For Ge (diamond), the thickness of a hydrogen-capped film with (110) faces that gives a band gap of 1.150 eV, within 0.060 eV, is sought with PBEsol calculations in VASP 6.6.1. Only the settings 4, 6, 8 and 10 Å are available for runs.

At 8 Å, the result is 0.879 eV.

One run cannot tell which way raises the value. A run at 6 Å gives 1.111 eV.

That meets the target of 1.150 eV within tolerance. The search stops here, after two runs.